Goal: find the strain along [0001] under uniaxial stress at which Si3Ge (R3m) has a volume per atom of 20.52 Å³ within 0.03 Å³, using Tersoff calculations in LAMMPS 22 Jul 2025. At settings other than -2.4, -1.2, 0, +1.2 and +2.4 %, no runs can be done.

At +2.4 %, the first run gives 20.95 Å³. Next is 0 %, chosen because stretching a crystal usually gives it more volume and the value so far is too high. It gives 20.64 Å³.

From the last two results, a straight line suggests roughly -0.9 %. The nearest choice is -1.2 %, which gives 20.50 Å³. The target of 20.52 Å³ is met within the tolerance, and the search is complete after three runs.